Search over biaxial strain in the (001) plane for a set volume per atom of NbPtTe2Se2 (Pm)

The question is which biaxial strain in the (001) plane brings the volume per atom of NbPtTe2Se2 (Pm) to 24.025 Å³, within 0.030 Å³. Calculations with r2SCAN+D3(BJ) in VASP answer it. The set of possible settings is limited to -1.5, -1, -0.5 and 0 %.

The first run, at 0 %, gives 24.375 Å³.

So far the result is too high. Since stretching a crystal usually gives it more volume, the next setting is −1 %. It gave 24.036 Å³. This is within the tolerance. The search ends.